### Matching a required substitution energy within zinc-doped crystals

I ask which of 9 zinc-doped crystals has a substitution energy of 1.6 eV, within 0.1 eV, and calculate the substitution energy for one candidate at a time with BEEF-vdW in VASP.

Earlier calculations give the following values of distance to the site's neighbours for the candidates.

```
candidate,crystal structure,defect,mean distance to neighbours (Å)
Rh,fcc,"Zn-doped, cell of 27 atoms",2.72
AlNi7,Fm-3m,"Zn-doped, cell of 32 atoms",2.53
TiAlCu2,Heusler,"Zn-doped, cell of 32 atoms",2.63
AlCo,CsCl type,"Zn-doped, cell of 32 atoms",2.49
TiTaAl2,P4/mmm,"Zn-doped, cell of 32 atoms",2.85
V3Cu2,I4/mmm,"Zn-doped, cell of 25 atoms",2.76
Al2Pt,antifluorite,"Zn-doped, cell of 24 atoms",2.63
Pd9Sn2Bi,P4/mmm,"Zn-doped, cell of 24 atoms",2.85
HfNi2Si2,I4/mmm,"Zn-doped, cell of 25 atoms",2.36
```

In earlier results for zinc-doped crystals, crystals with a larger distance to the site's neighbours mostly had a lower substitution energy. I rely on this when picking the next candidate. I start with Zn-doped Rh and obtain −0.4 eV. That is too low, so I turn to a crystal with a smaller distance to the site's neighbours: Zn-doped AlCo, whose distance to the site's neighbours is 2.49 Å. It gives 1.1 eV. From the last two results, a straight line points to a distance to the site's neighbours of about 2.41 Å. I take Zn-doped HfNi2Si2, whose distance to the site's neighbours of 2.36 Å is the closest remaining, and get 1.6 eV. This is the crystal I was looking for.